Among 8 crystals that contain niobium, which has an effective electron mass of 0.69 mₑ? We accept a deviation of 0.05 mₑ. The effective electron mass comes from PBEsol calculations in the unnamed code, one candidate at a time.

Earlier calculations give the band gap of each candidate:

| candidate | structure | band gap (eV) |
|---|---|---|
| Na2TaNbO6 | R3 | 2.692 |
| LiNbS3 | R3c | 0.593 |
| TaNbAg2O6 | R3 | 1.714 |
| K2TaNbO6 | Cm | 2.075 |
| TaNbH2O6 | R3 | 2.315 |
| YScNb2O8 | I-4 | 3.499 |
| ScNbO4 | I4_1/a | 3.360 |
| K2TaNbO6 | R3m | 2.063 |

In crystals that contain niobium, a larger band gap tends to come with a larger effective electron mass. Earlier results show this, and it steers the next pick.

The first calculation, for K2TaNbO6 (R3m), gives an effective electron mass of 0.49 mₑ. This lies below the target. We move to a larger band gap and pick TaNbH2O6 (2.315 eV). It gives 0.62 mₑ. With a straight line through the last two results, we expect the target near a band gap of 2.451 eV. We take Na2TaNbO6 (2.692 eV) and get 0.65 mₑ. The target was 0.69 mₑ, and this crystal meets it. We stop after three runs.